Which of 8 crystals of space group Pm has a band gap of 0.382 eV, within 0.040 eV? We calculate the band gap one candidate at a time with PBEsol+D3(BJ) in SIESTA 5.4.2. From earlier calculations, the candidates have the following values of formation energy.

```
candidate	formation energy (eV/atom)
SiSn5N8	-0.149
MgCd5Te6	-0.306
Al4Sb2AsP	-0.213
Si3Sn3N8	-0.593
Ga4Sb2AsP	-0.167
Si5SnN8	-1.124
In4Sb2AsP	-0.054
In4TeSe2S	-0.432
```

Since earlier results for crystals of space group Pm mostly pair a higher formation energy with a smaller band gap, we choose candidates accordingly.

MgCd5Te6 comes first, and its band gap is 1.110 eV. To bring the value down, the search moves to a higher formation energy and takes In4Sb2AsP (−0.054 eV/atom), which gives 0.000 eV. A linear estimate from the last two points suggests a formation energy near −0.141 eV/atom. Of those left, SiSn5N8, at −0.149 eV/atom, comes closest and yields 0.405 eV. The search ends here, since this crystal is the one that matches 0.382 eV.